## Finding the strain along [110] under uniaxial stress that gives Si7Sn (P-43m) the wanted volume per atom

The question here is at which strain along [110] under uniaxial stress the volume per atom of Si7Sn (P-43m) reaches 21.814 Å³, within 0.009 Å³. We answer it with r2SCAN calculations in VASP. The available settings are 0, +0.5, +1 and +1.5 %, and no others can be run.

Our first run is at 0 %, with a result of 21.695 Å³. Running +0.5 % next gives 21.754 Å³. The choice of side comes from the fact that stretching a crystal usually gives it more volume, and the value before it was too low.

A straight line through the last two runs reaches the target at about +1.01 %. The nearest available setting is +1 %, which gives 21.816 Å³. The target of 21.814 Å³ is met within the tolerance, and the search ends here.